# Setting the density of MoP (WC type) by adjusting the pressure

Using PBE in ABINIT, we look for the pressure that brings the density of MoP (WC type) to 7.362 g/cm³, within 0.020 g/cm³. The set of possible runs is fixed: 0, 2.5, 5 and 10 GPa.

The first run, at 0 GPa, gives 7.244 g/cm³. The value so far is too low. Since pressure raises the density, the next run moves to 2.5 GPa, which gives 7.327 g/cm³. Right direction, not far enough: the next run goes on to 5 GPa and gives 7.407 g/cm³. Since 2.5 GPa and 5 GPa are next to each other among the settings and the target of 7.362 g/cm³ lies between their results, there is nothing further to try. Neither is within the tolerance. The nearer result is 7.327 g/cm³, for 2.5 GPa, and a straight line between the two reaches the target at about 3.6 GPa.